Calculations with rev-vdW-DF2 in VASP 6.6.1 were used to find the strain along [1-100] under uniaxial stress at which the volume per atom of Si4Ge3Sn2C3 (P3m1) is 17.60 Å³, within 0.01 Å³. The setting can only take the values -0.8, 0, +0.8 and +1.6 %.

The initial calculation at 0 % gives 17.51 Å³. The value so far is too low. Since stretching a crystal usually gives it more volume, the next setting to try is +1.6 %, which gives 17.69 Å³. From a linear estimate the target lies at about +0.80 %, so next is +0.8 %, the closest available. It gives 17.60 Å³. That is close enough to 17.60 Å³ to be within the tolerance, so no further runs are needed.

For reference, here are the runs in the sequence they were done.

```
strain (%)  volume per atom (Å³)
0                          17.51
1.6                        17.69
0.8                        17.60
```